**Screening crystals that contain zinc by band gap**

Here we search 14 crystals that contain zinc for a band gap of 3.94 eV, to within 0.10 eV. Each candidate is calculated in turn with r2SCAN, using VASP 6.6.1. The geometries come from an earlier relaxation with PBEsol.

Already known for all candidates is the mean atomic mass, listed below.

```
candidate     structure  mean atomic mass (u)
ZnSiO3              R32                 28.29
Zn3Pb2SeS4          R3m                 81.78
HfTaZnRe          F-43m                152.76
ZnGeO3             C2/c                 37.20
ZrZnCu2Se4        I-42m                 74.95
Na2ZnSnO4        C222_1                 36.76
MgZn2Cd2HgO6         Cm                 56.37
MnZnSe2           P-3m1                 69.56
ZnSnSeS             R3m                 73.78
MgZnGe2O6            R3                 33.09
Mg2Zn9SnO12        P31m                 39.49
MgZnTe2            P3m1                 86.22
ZnRh2O4          spinel                 47.89
ZnPb2SeS2          P3m1                103.81
```

Earlier results for crystals that contain zinc show that those with a higher mean atomic mass mostly have a smaller band gap, which helps guide the choice.

Candidate one is MgZnGe2O6, and it gives 3.66 eV. Since the value falls short, we turn to ZnSiO3, with a lower mean atomic mass of 28.29 u. The result is 3.96 eV. This crystal meets the target, so the search is done.